A worked example: the mean nearest-neighbour distance of CoRuSi4 (R-3m) as a function of the pressure

In this example, the question is at which pressure the mean nearest-neighbour distance of CoRuSi4 (R-3m) reaches 2.319 Å, within 0.002 Å. To answer it, we run calculations with PET-OMat-S in UPET 0.3.1. Before you choose, check which settings are available. The calculations exist only for 0, 2.5, 5 and 7.5 GPa.

At 0 GPa, the first run comes out at 2.331 Å. So far the value is too high. Since pressure usually brings the atoms closer together, the next setting should lie on the side this points to, so we try 5 GPa. It gives 2.307 Å.

Using a straight line through the two latest results, the estimate is about 2.5 GPa. The closest setting we can use is 2.5 GPa, and it yields 2.318 Å. Since this lies within the tolerance, no further runs are needed.